**ZrRe2 (P6_3/mmc): finding the share of Zr replaced by Ti that gives a target maximum zone-centre vibration frequency**

We sought the share of Zr replaced by Ti at which the maximum zone-centre vibration frequency of ZrRe2 (P6_3/mmc) reaches 275.2 cm⁻¹, within 1.0 cm⁻¹. The maximum zone-centre vibration frequency was calculated with PET-OMat-S in UPET. Only 25, 50, 75 and 100 % are available as settings for the runs.

We started at 25 %. This gives 249.7 cm⁻¹. Since the first run used an extreme setting and came out too low, the search could only continue in one direction. 50 % was next and gave 257.7 cm⁻¹. The target was not yet reached, so we went on to 75 %. It gives 267.4 cm⁻¹. A straight line through the last two runs points to about 95 %. The run at 100 %, the nearest setting, gives 274.9 cm⁻¹. The result is close enough to 275.2 cm⁻¹, so no further runs were needed.